Among 8 crystals that contain gallium, we look for a crystal whose Fermi velocity equals 8.0 ×10⁵ m/s within 0.2 ×10⁵ m/s. Each candidate is calculated in turn with optB88-vdW in VASP 6.6.1.

Each candidate's mean atomic mass, known in advance, appears in the table below.

\begin{tabular}{lrr}
\hline
candidate & structure & mean atomic mass (u) \\
\hline
ScGaSb2 & R-3m & 89.55 \\
GaIr & R-3m & 130.97 \\
AlGaRu2 & Heusler & 74.71 \\
AlGaCo2 & Heusler & 53.64 \\
MnGaFeCo & F-43m & 59.86 \\
Ga2TeS & P4/mmm & 74.78 \\
ScGaAs2 & R-3m & 66.13 \\
LuGa3 & Cu3Au type & 96.03 \\
\hline
\end{tabular}

The choice follows a trend from earlier results for crystals that contain gallium: those with a higher mean atomic mass mostly show a higher Fermi velocity.

1. We start with AlGaRu2, whose Fermi velocity comes out at 4.9 ×10⁵ m/s.
2. Since the result is too low, the next candidate has a higher mean atomic mass. For ScGaSb2 (89.55 u), we obtain 5.6 ×10⁵ m/s.
3. This is too low, so we turn to a crystal with a higher mean atomic mass: LuGa3, with 96.03 u, gives 8.1 ×10⁵ m/s.

This crystal therefore matches the target of 8.0 ×10⁵ m/s, and the search stops after three runs.